The task is to find, among 12 crystals of three elements, one with a formation energy of −2.6049 eV/atom, to within 0.1000 eV/atom. Each candidate needs its own N12 calculation in VASP.

The table below lists the mean nearest-neighbour distance of each candidate, taken from earlier calculations.

```
candidate         mean nearest-neighbour distance (Å)
Ca3Nb2O8 (C2/m)                                  1.93
MgSiO3 (R3c)                                     1.79
GaAgSe2 (I-42d)                                  2.47
MgHgTe2 (I-42d)                                  2.79
TiNbPd14 (Cmmm)                                  2.73
VMo3N4 (P-3m1)                                   2.12
As2SeO2 (I4/mmm)                                 2.27
In6AsN5 (P31m)                                   2.19
InCuSe2 (P-4m2)                                  2.47
AlAuTe2 (I-42d)                                  2.65
SrRhGe3 (I4mm)                                   2.59
LiGaSe2 (I-42d)                                  2.44
```

The choice follows a trend from earlier results for crystals of three elements. Where the mean nearest-neighbour distance is larger, the formation energy is mostly higher as well.

1. You start with In6AsN5, which gives 0.2149 eV/atom.
2. The result lies above the target. You move to a smaller mean nearest-neighbour distance and pick MgSiO3 (1.79 Å), which yields −2.6648 eV/atom.

That matches the target of −2.6049 eV/atom, and the search ends after two runs.